### Solution: tuning the band gap of ZnSnSeS (P-6m2) through the pressure

Here I determine the pressure at which ZnSnSeS (P-6m2) reaches a band gap of 0.952 eV, within 0.060 eV, by calculation with rev-vdW-DF2 in Quantum ESPRESSO. For the calculations, I am limited to 0, 1, 2 and 4 GPa.

The first run, at 0 GPa, gives 1.315 eV. Starting from the extreme setting gave a value that is too high, so I move inward to 2 GPa. The result is 0.675 eV. A linear estimate from the last two runs puts the target at about 1.1 GPa. I use the nearest setting, 1 GPa, and obtain 0.980 eV. With this I have met the target of 0.952 eV after three runs.